# Search over biaxial strain in its plane for the band gap of Sc2GeSe4 (single layer)

Target: a band gap of 0.336 eV for Sc2GeSe4 (single layer), to within 0.008 eV. Variable: biaxial strain in its plane. Calculations: r2SCAN+rVV10, VASP. Calculations are available only at -1.5, -0.75, 0, +0.75 and +1.5 %.

Starting at 0 %, the value obtained is 0.275 eV.

Below target, direction unknown. A second run at -1.5 % gives 0.370 eV.

A straight line through the last two runs reaches the target at about -0.96 %. The nearest available setting is -0.75 %, which gives 0.331 eV.

This satisfies the tolerance for the target value 0.336 eV, and the search ends after three runs.

All runs described above are listed below in the order in which they were carried out.

| strain (%) | band gap (eV) |
|---|---|
| 0 | 0.275 |
| -1.5 | 0.370 |
| -0.75 | 0.331 |